# Finding the biaxial strain in the (001) plane that gives GeSn (C2/m) a chosen minimum optical phonon frequency

For GeSn (C2/m), we look for the biaxial strain in the (001) plane that gives a minimum optical phonon frequency of 44.01 cm⁻¹, to within 0.40 cm⁻¹. Each run is a PET-OMAD-S calculation in UPET. The choice is restricted to 0, +0.75, +1.5 and +2.25 %, since these are the only settings at which a run can be made.

Starting at 0 %, we find 48.34 cm⁻¹.

An extreme setting was used first, and it produced a value above what we want. The search can only go one way from there. The next run, with +0.75 %, gives 44.20 cm⁻¹. This meets the tolerance, and no further runs are needed.